Among 10 crystals that contain oxygen, one with a band gap of 5.2 eV, within 0.2 eV, was sought. Each candidate was calculated in turn with HSE06 in the unnamed plane-wave code. All crystal structures came from an earlier relaxation with r2SCAN.

The mean atomic mass of every candidate was already known and is listed below.

```
candidate,mean atomic mass (u)
SrBiAsO6 (P312),52
TiO2 (P2_1/c),27
LaCuO2 (R-3m),59
Mg2GeSnO6 (C2/m),34
CaPdS2O (Cmcm),45
WO2 (rutile),72
HfSiSn2O8 (Cmmm),48
Sc2AsO (R-3m),45
Sc2O3 (C2/m),28
MgO (rock salt),20
```

For crystals that contain oxygen, earlier results indicated that the band gap is mostly smaller where the mean atomic mass is higher. This was used to pick candidates.

The search started from Sc2AsO, which gave 0.0 eV. The result was below the target, and the next candidate was chosen with a lower mean atomic mass. This was MgO (20 u), which gave 6.5 eV. From the last two results, a straight line pointed to a mean atomic mass of about 25 u. The remaining crystal closest to this was TiO2, with 27 u. Its result was 3.8 eV. No crystal was found. Over three runs, the computed values, together with the search rule, narrowed the expected mean atomic mass to the range from 20 u to 27 u. No untried candidate lay in this range. The closest computed value was 6.5 eV, for MgO.